Here we're looking for the pressure that gives FeCoNi6B4 (Amm2) a density of 8.28 g/cm³, within 0.02 g/cm³. The calculations are done with r2SCAN in VASP. We can only run it at 0, 4, 8 and 12 GPa, so those are the settings to pick from.

Our first run is at 0 GPa, and it comes out at 8.16 g/cm³. We know that pressure raises the density. With the current value too low, the sensible next step is 4 GPa, and that gives 8.29 g/cm³. So we're within the tolerance, and that ends the search. Interpolated between the runs, the setting for exactly 8.28 g/cm³ would be around 3.69 GPa.